Sought is the thickness of a film with (11-20) faces that brings the density of states near the Fermi level of NbN (WC type) to 0.91 states/eV per atom, to within 0.02 states/eV per atom, as calculated with PBEsol in VASP. All structures come from an earlier relaxation with PBE, a different method. Runs can be done only at 4.4, 5.9, 7.4 and 8.9 Å.

Starting at 8.9 Å, the result is 0.55 states/eV per atom. Result of the first run: too low, at an extreme setting. That leaves the settings on one side only. Next: 5.9 Å, which gives 0.61 states/eV per atom. The last step went the right way but not far enough, so the next run is at 4.4 Å, further on. It gives 0.90 states/eV per atom. Here the result meets the target of 0.91 states/eV per atom within the tolerance, and the search is finished.